To find where the density of CuAg5Sn2 (Pm) comes to 9.802 g/cm³, within 0.009 g/cm³, we vary the biaxial strain in the (001) plane and calculate each setting with PBEsol in the unnamed code. We can compute the crystal only at 0, +0.8, +1.6 and +2.4 %.

The first run, at 0 %, gives 9.972 g/cm³. So far the result is too high, and physics points the way: stretching a crystal usually lowers its density. The search therefore tries +0.8 % and obtains 9.923 g/cm³. A straight line through the last two runs reaches the target at about +2.78 %. The nearest available setting is +2.4 %, and it gives 9.799 g/cm³. That meets the target of 9.802 g/cm³ within the tolerance, so no further runs are needed.